# A crystal with the wanted Young's modulus among crystals of four elements

Goal: find which of 11 crystals of four elements has a Young's modulus of 341.60 GPa, within 6.00 GPa. Candidates are calculated one at a time with SevenNet-l3i5 in SevenNet. Earlier calculations give the following volume per atom for the candidates:

| candidate | structure | volume per atom (Å³) |
|---|---|---|
| TiIn2Co5N2 | I4/mmm | 11.927 |
| MgZnCdO3 | P-3m1 | 11.097 |
| Si2GeSnO8 | Cmm2 | 9.485 |
| GeCN2O | Cc | 10.016 |
| Ba2ScHfO6 | Fm-3m | 14.927 |
| Al2TeSeS | Cc | 28.338 |
| SrHf2CdO6 | Fm-3m | 14.005 |
| La2YH6F3 | R-3m | 15.788 |
| Co2Ir2Si3Ge | Pm | 13.337 |
| Al4GaSb3P2 | R3m | 25.897 |
| AlInFe6C2 | Fm-3m | 11.044 |

Among crystals of four elements, a larger volume per atom has mostly gone with a lower Young's modulus in earlier results, and the choice follows this. AlInFe6C2 comes first and gives 191.88 GPa. Below target. The next candidate, Si2GeSnO8, has a smaller volume per atom of 9.485 Å³ and gives 340.18 GPa. The target of 341.60 GPa is met, and the search ends with this crystal.